This memo describes a search for the pressure at which Sr2H2BrCl (P4mm) has a mean nearest-neighbour distance of 2.483 Å, within 0.010 Å. Each run is a calculation with PBEsol in SIESTA 5.4.2. The available settings are limited to 0, 4, 8, 12 and 16 GPa, and no runs are possible between or beyond them.

We start at 12 GPa, which gives 2.522 Å. So far the result is too high. It is known that pressure usually brings the atoms closer together, and this points to 16 GPa as the next setting. That run gives 2.485 Å. That result is close enough to 2.483 Å, and the search stops.